### Screening crystals that contain indium for a required band gap

The task is to find which of 13 crystals that contain indium has a band gap of 0.8 eV, within 0.1 eV. The band gap is computed with LAK in VASP, one candidate at a time. Keep in mind that the geometries come from an earlier relaxation with PBEsol.

For each candidate the mean atomic mass is known in advance. The values are as follows.

```
candidate,structure,mean atomic mass (u)
InPt3,Cu3Au type,175
Al4GaInN6,P3m1,31
In2Ni3Ag3Sb2,Pmm2,97
AlIn3SbP3,Aem2,73
GaIn2,I4/mmm,100
InAuPd3,Cm,126
YAl2InN4,R3m,39
Sc3InN4,C2/m,38
LuGa2InO6,P-3m1,53
InAs,wurtzite,95
InGeBiSe4,I-4m2,102
GaInAs2,Pmn2_1,84
YSc3In2N6,C2/m,45
```

In earlier results for crystals that contain indium, candidates with a higher mean atomic mass mostly showed a smaller band gap. That trend guides the selection here.

We start with GaIn2. It gives 0.0 eV. That is below the target, so the next candidate should have a lower mean atomic mass: AlIn3SbP3, whose mean atomic mass is 73 u. It gives 1.0 eV. According to a straight line through the two most recent results, the target corresponds to a mean atomic mass of about 78 u. The candidate closest to this value is GaInAs2, with 84 u, and it produces 0.8 eV. That meets the requirement, and this crystal is the one the search was after. The search took three runs.